Calculations with MACE-MPA-0 in MACE 0.3.16 were used to determine the strain along [11-20] under uniaxial stress at which the volume per atom of SiSn3O8 (R-3) reaches 10.40 Å³, within 0.01 Å³. No settings other than 0, +1, +2 and +3 % were considered in the calculations.

First, a run at +2 % is performed, giving 10.45 Å³. The next run used +1 %, which gave 10.41 Å³. This setting was chosen on the side indicated by physics, since stretching a crystal usually gives it more volume and the preceding value was too high. This value lies within the tolerance, so the search was concluded after two runs.